Which of 11 crystals of space group P4/mmm has an elastic constant C11 of 309.2 GPa, within 10.0 GPa? The elastic constant C11 is calculated with SevenNet-l3i5 in SevenNet 0.13.0, one candidate at a time. Here are the mean nearest-neighbour distances of all candidates, taken from earlier calculations.

```
candidate  mean nearest-neighbour distance (Å)
Cr6PdRuN2                               2.0652
FeNi6Pt                                 2.4866
LiLaTi2O6                               2.0933
HfTaC2                                  2.2727
TiZn2SiO6                               1.9439
Ti2MnIr                                 2.6449
Ba3CdP2O                                2.5790
RbKMg2F6                                2.2066
Ba2NbBiO6                               2.2833
GeSnTe2                                 3.1093
Ga2PtRh                                 2.6781
```

The choice is guided by a trend seen earlier for crystals of space group P4/mmm. Those with a larger mean nearest-neighbour distance mostly show a lower elastic constant C11. Candidate 1 is Ba3CdP2O. The calculation gives 45.6 GPa. The value falls short, so the next choice is Cr6PdRuN2, with a smaller mean nearest-neighbour distance of 2.0652 Å. It comes out at 431.4 GPa. Through the last two results a straight line suggests a mean nearest-neighbour distance near 2.2279 Å. RbKMg2F6, at 2.2066 Å, is the nearest of the remaining candidates and gives 115.7 GPa. A linear estimate through the last two points gives a mean nearest-neighbour distance of about 2.1199 Å. The remaining crystal closest to that is LiLaTi2O6, at 2.0933 Å. It comes out at 306.9 GPa. That matches the target 309.2 GPa within the tolerance, and the search ends after four runs.